Which of 12 crystals that contain titanium has a density of 5.15 g/cm³, within 0.20 g/cm³? The density is calculated for one candidate at a time with PBE in GPAW. Each candidate's mean atomic mass is already available, as listed here.

| candidate | structure | mean atomic mass (u) |
|---|---|---|
| TiTaAl6 | Cmmm | 48.84 |
| Ti3V3GaGe | R3 | 54.85 |
| HfTiSi2 | Pmc2_1 | 70.63 |
| Ti2Sn | P6_3/mmc | 71.48 |
| HfTiB2 | P2_1/m | 61.99 |
| Ti6Sn2B | P-62m | 59.49 |
| MgHfTiPbO6 | R3m | 55.39 |
| Ti2C | R-3m | 35.91 |
| ZrTi2PbS6 | P4/mmm | 58.65 |
| TiTaGe2 | Pmm2 | 93.52 |
| MgTi2O5 | Cmc2_1 | 25.00 |
| Ti2Co | antifluorite | 51.56 |

Earlier results for crystals that contain titanium show that those with a higher mean atomic mass mostly have a higher density. This guides the choice among the candidates. First comes HfTiSi2, whose density is 7.24 g/cm³. Too high. The next candidate should have a lower mean atomic mass, so we take TiTaAl6 (48.84 u). Its result is 5.08 g/cm³. The search stops here, since this crystal meets the requirement. It took two runs.